Screening crystals that contain scandium for a given shear modulus

The question here is which of 11 crystals that contain scandium has a shear modulus of 77.9 GPa, within 2.0 GPa. The shear modulus was calculated with PET-OMat-S in UPET, for one candidate at a time.

From earlier calculations, the mean nearest-neighbour distance of each candidate is known. We list these values here.

```
candidate      structure  mean nearest-neighbour distance (Å)
Sc2FeRuO6             R3                               2.0385
Ca4Sc2Mn2O11      P4/mmm                               2.0654
Sc3Al3Ga2Pt        P-62m                               2.6824
ScNi2RuO6             R3                               1.9940
ScMn2BiO6             R3                               2.0435
RbMg4ScAs4          P2/m                               2.7121
Mg3Sc         Cu3Au type                               3.1906
ScZrHf2             Pmm2                               3.1507
ScAlAu            P6_3mc                               2.7204
ScBO3               R-3c                               1.5396
Sc2CrFeO6             R3                               2.0192
```

In earlier results for crystals that contain scandium, the mean nearest-neighbour distance and the shear modulus mostly move in opposite directions, so that a larger mean nearest-neighbour distance goes with a lower shear modulus. We use this to pick candidates. The first candidate is ScMn2BiO6, whose shear modulus comes out as 58.2 GPa. The result falls short of the target, which points to a crystal with a smaller mean nearest-neighbour distance. For ScBO3, with 1.5396 Å, the value is 77.9 GPa. This crystal satisfies the target of 77.9 GPa, which ends the search.